Problem: find a crystal among 9 crystals that contain nickel with a volume per atom of 11.490 Å³, within 0.050 Å³. Method: calculate the volume per atom with EAM in LAMMPS, candidate by candidate. The following table gives the known mean atomic mass for each candidate.

| candidate | mean atomic mass (u) |
|---|---|
| FeNi2Pt (P4/mmm) | 92.1 |
| Co3Ni3Pt2 (C2/m) | 92.9 |
| Fe5Co3Ni2 (Cmmm) | 57.3 |
| Fe3Co2Ni7 (Pmm2) | 58.0 |
| Co2NiPd (P2_1/m) | 70.7 |
| Fe2NiPd (P3m1) | 69.2 |
| Co2NiW3 (P-3m1) | 121.3 |
| FeCoNi2 (Pmm2) | 58.0 |
| Co3Ni3Cu2 (Pmm2) | 60.0 |

For crystals that contain nickel, earlier results show that mean atomic mass and volume per atom mostly rise together: a higher mean atomic mass usually means a larger volume per atom. The choice follows from this.

Our first choice is FeCoNi2, and its volume per atom is 11.149 Å³. The value falls short of the target, which points to a crystal with a higher mean atomic mass. Fe2NiPd has 69.2 u, and its calculation gives 12.511 Å³. The linear estimate from the last two results is a mean atomic mass of about 60.8 u. Of the crystals left, Co3Ni3Cu2, at 60.0 u, is nearest, and it gives 11.201 Å³. We can now state the result of the search. Based on what has been computed and on the rule that directed the choices, the mean atomic mass we are looking for lies between 60.0 u and 69.2 u. No untried candidate falls within these limits. The closest result remains that of Co3Ni3Cu2, at 11.201 Å³.